For VSn3S8 (single layer) we are looking for the biaxial strain in its plane that gives a mean nearest-neighbour distance of 2.4924 Å, with a tolerance of 0.0010 Å. The calculations use SevenNet-0 in SevenNet. The list of possible settings is short: 0, +0.75, +1.5 and +3 %. Nothing outside that list can be run.

A first run at 0 % gives 2.4866 Å. The value so far is too low. We know that stretching a crystal usually moves its atoms apart, so the next setting should be on the side this points to. That is +0.75 %, and it gives 2.4919 Å. This is close enough to 2.4924 Å, and we can stop after two runs.